Calculations with PET-OMAD-S in UPET are used to establish the pressure that gives Li2AuSn (F-43m) a minimum optical phonon frequency of 147 cm⁻¹, to within 3 cm⁻¹. Runs are limited to the following settings: 0, 4, 8 and 16 GPa.

At 0 GPa, a value of 116 cm⁻¹ is obtained. At the outermost setting used in the first run, the value came out too low, which leaves only the settings on one side. Of these, 8 GPa is taken next and gives 148 cm⁻¹. Agreement with the target within the tolerance is reached, and the search is closed, two runs having been made. Interpolating between the runs, a value of exactly 147 cm⁻¹ is expected at about 7.75 GPa.